## Which of the crystals of three elements has the wanted volume per atom

Which of 11 crystals of three elements has a volume per atom of 16.53 Å³, within 0.70 Å³? The volume per atom is calculated for one candidate at a time, with CHGNet 0.3.0 in the chgnet package. The following table lists the candidates with their mean atomic mass, known beforehand.

```
candidate	mean atomic mass (u)
ZrTiO4 (Pc)	33.85
SiGeO4 (P321)	27.45
ZrNiSn (half-Heusler)	89.54
WBrN (Cmmm)	92.58
ZnHg4Se5 (R3m)	126.26
Ti5Nb5Ge6 (Amm2)	71.23
HfTiO4 (P4/mmm)	48.39
In2SbP (R3m)	95.59
SrTiO3 (P4mm)	36.70
CaPdF4 (I4/mcm)	37.08
CaMnSn (P4/nmm)	71.24
```

We choose candidates using a trend in earlier results for crystals of three elements. In these, the volume per atom is mostly larger when the mean atomic mass is higher.

We start with HfTiO4, which gives 10.18 Å³. Since the value is too low, we move to a higher mean atomic mass. The candidate is CaMnSn (71.24 u), which gives 25.05 Å³. The value exceeds the target. Ti5Nb5Ge6, whose mean atomic mass is lower at 71.23 u, is calculated next. It gives 17.01 Å³. This matches the target of 16.53 Å³. The search stops with this crystal.